**Screening of crystals of space group R3m for formation energy**

Which of 12 crystals of space group R3m has a formation energy of -0.68 eV/atom, to within 0.06 eV/atom? To answer this, the formation energy is calculated for individual candidates in turn, using PBEsol in Quantum ESPRESSO 7.5.

Earlier calculations provide the volume per atom for each candidate. These values are given in the following table.

| candidate | volume per atom (Å³) |
|---|---|
| CuTeCN | 22.87 |
| ZrHf2AsC | 17.33 |
| Ga4InSb5 | 29.66 |
| ZnGaTlO4 | 12.25 |
| Zr2Ti2CN3 | 10.75 |
| In5Sb2As3 | 30.70 |
| Ni2CuRu | 11.52 |
| TaVCN | 9.80 |
| Zn3Cd3HgSe7 | 25.61 |
| HfNbCN | 11.27 |
| MgHg3Se2S2 | 26.42 |
| Al3GaBiAs3 | 24.90 |

Earlier results for crystals of space group R3m show that those with a larger volume per atom mostly have a higher formation energy. This guides the choice of the next candidate.

The first candidate is CuTeCN, whose formation energy comes out as 0.42 eV/atom.

Since the result exceeds the target, the next candidate should have a smaller volume per atom. This is TaVCN (9.80 Å³), which gives -0.90 eV/atom.

A straight line through the last two results puts the target at a volume per atom of about 11.98 Å³. Of the remaining candidates, ZnGaTlO4 comes nearest (12.25 Å³), and it gives -1.37 eV/atom.

Against the expected tendency, ZnGaTlO4 gives a result further from the target. The volume per atom evidently does not determine the outcome on its own, and the search proceeds. Since the result falls short of the target, the next candidate should have a larger volume per atom. This is ZrHf2AsC (17.33 Å³), which gives -0.68 eV/atom.

The crystal sought has thus been found after four runs.